Among 11 crystals of space group Pm that contain germanium, one is sought whose maximum zone-centre phonon frequency without LO shift equals 473.58 cm⁻¹, to within 30.00 cm⁻¹. Candidates are calculated one after another with PET-MAD-S 1.6, using UPET. The following table lists the candidates together with their mean atomic mass, which is already known.

| candidate | mean atomic mass (u) |
|---|---|
| K2GeSnBr6 | 75 |
| PdPt3Si3Ge | 106 |
| Si5GeN8 | 23 |
| InGe4Bi3Te10 | 128 |
| ZrSi2Ge3N8 | 34 |
| Si3Ge2SnC2 | 47 |
| TiSi2Ge3N8 | 31 |
| Ti2V2Si3Ge | 44 |
| Si5GeSnC5 | 33 |
| HfTi3Si2Ge2 | 65 |
| HfSi2Ge3N8 | 40 |

Among crystals of space group Pm that contain germanium, previous calculations indicate that a higher mean atomic mass generally accompanies a lower maximum zone-centre phonon frequency without LO shift. The search is directed accordingly.

The first calculation concerns K2GeSnBr6 and yields a maximum zone-centre phonon frequency without LO shift of 222.65 cm⁻¹.

This result is too low, so a crystal with a lower mean atomic mass is taken next: Ti2V2Si3Ge, whose mean atomic mass is 44 u. It gives 479.94 cm⁻¹.

Accordingly, this is the crystal sought, and no further candidates need to be examined.